**Finding the biaxial strain in the (0001) plane at which Si7Sn (R3m) attains a chosen band gap**

Using LAK in VASP, I searched for the biaxial strain in the (0001) plane at which the calculated band gap of Si7Sn (R3m) equals 0.290 eV to within 0.020 eV. The crystal structures were relaxed beforehand with PBE. Calculations can be carried out only at the following settings: -1, 0, +1 and +2 %.

The initial calculation at 0 % resulted in 0.465 eV. The result is too high, but one point cannot show the direction of change, so I added a run at +2 %. This gave 0.641 eV. This step went the wrong way, so the next run used −1 %, on the opposite side. It gave 0.290 eV. This lies within the tolerance around the target of 0.290 eV, so I ended the search after three runs.

The runs discussed so far are summarised below, in the order in which I made them.

| strain (%) | band gap (eV) |
|---|---|
| 0 | 0.465 |
| 2 | 0.641 |
| −1 | 0.290 |